For CaSb2O6 (P-31m), the biaxial strain in the (0001) plane is sought at which the density equals 5.418 g/cm³ to within 0.010 g/cm³. The calculations employ rev-vdW-DF2 and were run in VASP. The runs are restricted to -4.5, -3, -1.5 and 0 %, and no other settings are available.

The initial run was made at −3 % and produced 5.332 g/cm³. It is established that stretching a crystal usually lowers its density. Given that the value so far is too low, the next setting to examine is −4.5 %, and its result is 5.412 g/cm³. This value agrees with the target of 5.418 g/cm³ within the tolerance, and the search ends here.